We searched for the biaxial strain in the (0001) plane that brought the mean nearest-neighbour distance of AlInS3 (R3c) to 2.4326 Å, to within 0.0020 Å, using SevenNet-0 calculations in SevenNet 0.13.0. Only a fixed set of settings was available for the simulations: -2, -1, 0, +1 and +2 %.

At 0 %, the starting point, the result was 2.4446 Å. The value so far was too high. Since stretching a crystal usually moves its atoms apart, the next run used -2 %, which gave 2.4214 Å. The last two runs, joined by a straight line, pointed to roughly -1.0 %. At -1 %, the closest setting on offer, the result was 2.4328 Å. With that, the target of 2.4326 Å was met, and the search stopped.